# A search among films that contain antimony for a target maximum atomic spin moment

Among 8 films that contain antimony, one with a maximum atomic spin moment of 2.052 μB within 0.050 μB is sought. Candidates are calculated one after the other with PBE using SIESTA. The calculations were performed on crystal structures that had first been relaxed with PBEsol. Earlier calculations provide the density of states near the Fermi level for every candidate. These values are collected below.

```
candidate          crystal structure                     film  DOS within 0.2 eV of the Fermi level (states/eV per atom)
MnNiSb2(11-20)                     –   8 Å, Ni at the surface                                                       0.74
MnPtSb2(11-20)                     –   8 Å, Pt at the surface                                                       0.57
TiMnSb2(11-20)                     –   8 Å, Ti at the surface                                                       0.79
FeSb(10-10)                NiAs type                    6.8 Å                                                       1.50
Ba3Mn6Sb2P4(101)                   –  11 Å, Sb at the surface                                                       0.69
MnSb(11-20)                        –   8 Å, Mn at the surface                                                       0.57
CrSb2(001)                      Pnnm                    6.3 Å                                                       0.54
Mn2NiAuSb2(11-20)                R3m                    8.6 Å                                                       0.38
```

As earlier results for films that contain antimony show, those with a higher density of states near the Fermi level mostly have a smaller maximum atomic spin moment, and this relationship informs the order in which candidates are examined.

1. The first candidate is CrSb2(001), with a maximum atomic spin moment of 3.896 μB.
2. To lower the result, a candidate with a higher density of states near the Fermi level is selected, namely FeSb(10-10) (1.50 states/eV per atom). It yields 2.027 μB.

The result matches the target of 2.052 μB within the tolerance, so this crystal is identified as the one sought.